Among 14 films that contain titanium, one with a surface energy of 1.916 J/m² (tolerance 0.050 J/m²) is sought. Candidates are calculated one by one using EAM in LAMMPS. The candidates and their mean nearest-neighbour distances, as obtained in earlier calculations, are listed here.

| candidate | crystal structure | film | mean nearest-neighbour distance (Å) |
|---|---|---|---|
| TiNiCu(110) | I4mm | 4.4 Å | 2.5198 |
| ZrTi3(0001) | P6_3/mmc | 9.4 Å | 2.9584 |
| TiMo(010) | Cmmm | 16.4 Å | 2.7614 |
| Ti3Ag(111) | Cu3Au type | 9.5 Å | 2.8809 |
| TiMo8(100) | I4/mmm | 9.4 Å | 2.7193 |
| TiW5(010) | Cmmm | 20.2 Å | 2.7374 |
| TiW3(010) | Cmmm | 4.5 Å | 2.7262 |
| TiW6(110) | C2/m | 13.0 Å | 2.7059 |
| ZrTi2(10-10) | P6/mmm | 8.1 Å | 2.8136 |
| TiW7(010) | Cmmm | 6.7 Å | 2.7321 |
| TiTaMo2(010) | Imm2 | 8.9 Å | 2.7481 |
| TiTa3(110) | Fm-3m | 7.0 Å | 2.8000 |
| ZrTiCu2(110) | P4/mmm | 4.4 Å | 2.7407 |
| TiCu2(001) | Cmcm | 6.5 Å | 2.5643 |

Guiding rule, from earlier results for films that contain titanium: the mean nearest-neighbour distance and the surface energy mostly move in opposite directions, so a larger mean nearest-neighbour distance points to a lower surface energy. The search begins with TiW7(010), for which the result is 2.396 J/m². Above target. The next candidate, ZrTi2(10-10), has a larger mean nearest-neighbour distance of 2.8136 Å and returns 1.423 J/m². By a linear estimate the target corresponds to a mean nearest-neighbour distance of about 2.7723 Å. The nearest remaining candidate, TiMo(010) (2.7614 Å), gives 1.757 J/m². Linear estimate from the last two points: mean nearest-neighbour distance about 2.7366 Å. The closest remaining candidate is TiW5(010), at 2.7374 Å, which yields 2.683 J/m². Too high. Moving to a larger mean nearest-neighbour distance, TiTaMo2(010) (2.7481 Å) is calculated and yields 1.949 J/m². TiTaMo2(010) gives 1.949 J/m², which is within tolerance. The search is complete after five runs.